## Finding the biaxial strain in the (001) plane that gives HfSiO4 (I-4m2) a chosen density

For HfSiO4 (I-4m2), the question is at which biaxial strain in the (001) plane the density reaches 6.548 g/cm³, within 0.009 g/cm³. Calculations with SevenNet-l3i5 in SevenNet answer it one run at a time. The calculations can only be carried out at a fixed set of settings, namely -1.5, -0.75, 0, +0.75 and +1.5 %.

The first run, at -1.5 %, gives 6.589 g/cm³.

It is known that stretching a crystal usually lowers its density. Because the result obtained so far is too high, the next run uses -0.75 %, and it yields 6.543 g/cm³. This result is within the tolerance, which brings the search to an end.